The aim is to find, among 14 crystals that contain aluminium, one whose maximum zone-centre phonon frequency without LO shift is 380.5 cm⁻¹ within 20.0 cm⁻¹. Candidates are done one at a time, with PET-OMat-S in UPET 0.3.1. The table below gives the mean nearest-neighbour distance of each candidate, taken from earlier calculations.

| candidate | structure | mean nearest-neighbour distance (Å) |
|---|---|---|
| TiTaAl2 | I4/mmm | 2.8364 |
| Al2InAsN2 | Imm2 | 2.0827 |
| KSrAl2Au2 | Cm | 2.8149 |
| ScAl2InN4 | R3m | 2.1497 |
| Al2NiCu4Ag | Pm | 2.5589 |
| Al8Co3Cu3Rh2 | Pmm2 | 2.5169 |
| AlGa2In2P5 | I-4m2 | 2.4322 |
| AlB2AsP2 | I-4m2 | 2.0965 |
| TiAl2W | Pmmm | 2.7139 |
| Al2B2SbN3 | Cm | 1.6967 |
| CaAlAgAs2 | Pmmm | 2.7277 |
| Al2CoAg | Heusler | 2.6275 |
| BaAl4 | I4/mmm | 2.8800 |
| AlGa4As2P3 | R3m | 2.4038 |

Earlier results for crystals that contain aluminium show that a larger mean nearest-neighbour distance mostly goes with a lower maximum zone-centre phonon frequency without LO shift. This guides the choice among the candidates.

The search starts with Al2InAsN2. The result is 729.8 cm⁻¹. The result lies above the target. Next is Al2NiCu4Ag, with a larger mean nearest-neighbour distance of 2.5589 Å. It gives 296.9 cm⁻¹. By a straight line through the last two results, the target lies near a mean nearest-neighbour distance of 2.4669 Å. AlGa2In2P5 comes closest among the rest (2.4322 Å) and gives 425.1 cm⁻¹. Joining the last two results with a straight line gives a target mean nearest-neighbour distance of about 2.4763 Å. Next is Al8Co3Cu3Rh2, the closest left at 2.5169 Å. It gives 384.0 cm⁻¹. This crystal is the one sought. No further candidates need checking.